**Dependence of the work function of PdSi (Pnma) on thickness of a film with (010) faces**

At which thickness of a film with (010) faces does the work function of PdSi (Pnma) come to 4.687 eV, within a tolerance of 0.008 eV? This is established through calculations with PBEsol using Quantum ESPRESSO 7.5. The set of permitted settings comprises 3.4, 5.2, 6.9 and 8.6 Å and nothing beyond these.

A first calculation is carried out at 5.2 Å and returns 4.628 eV. The value falls short of the target, but one run gives no indication of the direction to take. A second run at 3.4 Å gives 4.627 eV. The previous run departed further from the target. The search accordingly continues at 6.9 Å, in the opposite direction, and returns 4.690 eV. With this result the target of 4.687 eV is met within the tolerance, and the search is complete.